**Formation energy of crystals of space group Aem2 and selection of a candidate**

The aim is to identify which of 15 crystals of space group Aem2 has a formation energy of -0.7262 eV/atom, within 0.0300 eV/atom. The formation energy is calculated for one candidate at a time with PBEsol in VASP. The table below lists the candidates together with their mean atomic mass, which is available beforehand.

| candidate | mean atomic mass (u) |
|---|---|
| GaInHgTe4 | 127.93 |
| GaCuHg2S4 | 82.84 |
| In2CdSe4 | 93.99 |
| AlIn3AsP3 | 67.41 |
| InH3NF3 | 23.61 |
| GaInHgSe4 | 100.15 |
| ZnHg2PbTe4 | 148.02 |
| MgAg2GeS4 | 55.11 |
| WMoSi2Ge2 | 80.20 |
| CaZnSnSe4 | 77.15 |
| ZnAg2SnTe4 | 113.78 |
| In2HgSe4 | 106.59 |
| GaInHgS4 | 73.34 |
| CdCu2SnSe4 | 84.26 |
| CdPbAs2 | 117.36 |

The choice of candidates is guided by earlier results for crystals of space group Aem2, in which a higher mean atomic mass mostly goes with a higher formation energy.

1. A first calculation for WMoSi2Ge2 gave a formation energy of -0.3040 eV/atom.
2. Since the value was above the target, MgAg2GeS4 was tried next, with a lower mean atomic mass of 55.11 u. The result was -0.5352 eV/atom.
3. A straight line through the last two results put the target at a mean atomic mass of about 34.38 u. Of the remaining candidates, InH3NF3 came nearest (23.61 u) and gave -1.5464 eV/atom.

The range from 23.61 u to 55.11 u is indicated for the mean atomic mass of the wanted crystal by the results so far and by the rule used to guide the search. No untried candidate is found in that range, so the search is closed without a result. The closest value obtained was that of MgAg2GeS4, -0.5352 eV/atom.